For PbTe (rock salt), we searched for the biaxial strain in the (001) plane yielding a volume per atom of 35.7 Å³ within 0.1 Å³, with each run calculated at the PBE level in Quantum ESPRESSO 7.5. Runs can be carried out only at -1, -0.5, 0, +0.5 and +1 %, with no intermediate settings.

We began at 0 %, which yields 35.3 Å³. So far the value is too low. It is known that stretching a crystal usually gives it more volume, and the search therefore continues with +0.5 %, for which we obtain 35.7 Å³. This agrees with the target of 35.7 Å³ within the tolerance, and the search therefore ends here.